## Tuning the density of states near the Fermi level of NiPdSi (P-62m) through the thickness of a film with (10-10) faces

Which thickness of a film with (10-10) faces brings the density of states near the Fermi level of NiPdSi (P-62m) to 0.277 states/eV per atom, give or take 0.007 states/eV per atom? The answer comes from PBEsol calculations in GPAW. Results are available for 5.3, 10.6, 15.8 and 21.1 Å, and nowhere in between.

At 15.8 Å, the starting run gives 0.296 states/eV per atom. At this point the value is too high. To find out which way to go, a run at 10.6 Å is added, and it gives 0.329 states/eV per atom. Since the result moved in the wrong direction, 21.1 Å, on the other side, is tried next and gives 0.279 states/eV per atom. That result is close enough to 0.277 states/eV per atom, and the search stops after three runs.